Which thickness of a film with (001) faces gives CaS (rock salt) an electron affinity of 1.858 eV? We accept results within 0.010 eV. The calculations use Quantum ESPRESSO with HSE06. The atomic positions and cells had been relaxed with PBEsol before these runs. The available settings are 5.6, 8.5, 11.3 and 14.1 Å. Runs at any other setting are not possible.

At 11.3 Å, the first run gives 1.955 eV.

We are above the target. To find the direction, we also run at 8.5 Å. This gives 1.854 eV. The result lies within the tolerance of the target value. We stop.